### Matching a target mean nearest-neighbour distance within a set of crystals that contain zirconium

We want to find, among 10 crystals that contain zirconium, one whose mean nearest-neighbour distance is 2.03 Å to within 0.02 Å. Each candidate is calculated in turn with rigid-ion Morse in LAMMPS.

The mean atomic mass is already known for every candidate and is listed below.

| candidate | structure | mean atomic mass (u) |
|---|---|---|
| Ba3ZrTiSnO9 | Amm2 | 54 |
| BaSc2ZrO6 | R32 | 41 |
| ZrGeO4 | I4_1/a | 38 |
| ZrSnO4 | I4_1/a | 46 |
| ZrTiGe4O12 | C2 | 35 |
| Zr2GeSnO8 | P2/m | 42 |
| Mg2ZrTiO6 | P4/mmm | 28 |
| BaSrZr2O6 | Fm-3m | 50 |
| ZrSiO4 | I4_1/a | 31 |
| Sr2ZrSnO6 | I4/m | 48 |

Among crystals that contain zirconium, a higher mean atomic mass has mostly gone together with a larger mean nearest-neighbour distance in earlier results. We use this to choose the next candidate.

The first candidate is Ba3ZrTiSnO9, and its mean nearest-neighbour distance comes out as 2.19 Å.

The target lies below this value. The next crystal should have a lower mean atomic mass, and ZrSnO4, at 46 u, is chosen. Its result is 2.02 Å.

This crystal therefore fulfils the search, which ends after two runs.